Search for the strain along [0001] under uniaxial stress at which ScSb3Te2Se4 (R3m) reaches a given uniaxial stress

For ScSb3Te2Se4 (R3m), the strain along [0001] under uniaxial stress is varied until the uniaxial stress comes to −0.477 GPa within 0.090 GPa. Runs use VASP with PBE+D3(BJ). Calculations can be run at -2, -1, +1 and +2 % and at no other settings.

The search starts at −2 % with a result of −0.967 GPa.

The value is too low, and more stretching needs more tensile stress. The next setting is therefore +1 %, with a result of 0.398 GPa.

A straight line through the last two runs reaches the target at about −0.9 %. The nearest available setting, −1 %, gives −0.480 GPa.

With this result inside the tolerance, the search for −0.477 GPa is complete.

Each run from this workflow appears below, in the sequence in which it was made.

\begin{tabular}{lr}
\hline
strain (\%) & uniaxial stress (GPa) \\
\hline
-2 & -0.967 \\
1 & 0.398 \\
-1 & -0.480 \\
\hline
\end{tabular}